We searched for the share of Te replaced by Se at which SrTe (rock salt) had a volume per atom of 34.734 Å³, allowing a deviation of 0.300 Å³. All runs used PBEsol in VASP 6.6.1. We restricted ourselves to 0, 25, 50, 75 and 100 %, because no calculations could be carried out at any other setting.

The first run, at 0 %, gave 36.173 Å³. We had started at one end of the range, and the result there was already too high. Because no setting lay further out on that side, the search could only continue in the other direction. The next run used 50 % and returned 33.162 Å³. The last two runs defined a straight line, which met the target at about 24 %. We chose 25 % as the nearest setting, and it gave 34.710 Å³. Since this was close enough to the target of 34.734 Å³, no further runs were needed.